The aim of this search is to find which of 11 crystals that contain sulfur has an effective hole mass of 0.543 mₑ, within 0.050 mₑ. The effective hole mass is calculated with SCAN in VASP 6.6.1 for one candidate at a time. All structures entering these calculations had previously been relaxed with r2SCAN+D3(BJ).

Earlier calculations provide the band gap of each candidate, and the table below summarises them.

| candidate | structure | band gap (eV) |
|---|---|---|
| H3C3S | P2_1/c | 1.64 |
| HfPt2S6 | P-31m | 1.34 |
| W2MoS6 | Cm | 1.10 |
| GeS2 | Ibam | 2.19 |
| Sn3Se4S2 | P3m1 | 0.90 |
| WMo3S8 | Pmm2 | 1.01 |
| Ga2In2Se3S | P3m1 | 0.96 |
| W2Se3S | C2/m | 1.09 |
| Hg3BiSbS2Cl8 | Cm | 2.98 |
| GeSnSe3S | Pm | 0.30 |
| MoSeS | P6_3mc | 0.92 |

The choice was guided by a trend seen in earlier results for crystals that contain sulfur, namely that a larger band gap mostly comes with a larger effective hole mass.

For Sn3Se4S2, the first candidate, the effective hole mass is 0.634 mₑ. Since the result lies above the target, the next candidate should have a smaller band gap. This is GeSnSe3S, with 0.30 eV, and its calculation gives 0.547 mₑ. This crystal is therefore the one that was sought, found after two runs.